To find the biaxial strain in the (001) plane that gives NiSb2 (Pnnm) a mean nearest-neighbour distance of 2.6121 Å (within 0.0040 Å), I ran a series of PBE calculations in SIESTA 5.4.2. Of all the settings one might want, only -2.4, -1.2, 0, +1.2 and +2.4 % can actually be computed.

A first run at +1.2 % comes out at 2.5921 Å. So far the result is too low, and because stretching a crystal usually moves its atoms apart, the search moves to +2.4 %. That run gives 2.6132 Å. That falls within the tolerance around the target, which ends the search. Interpolated between the calculated points, the setting for exactly 2.6121 Å is roughly +2.34 %.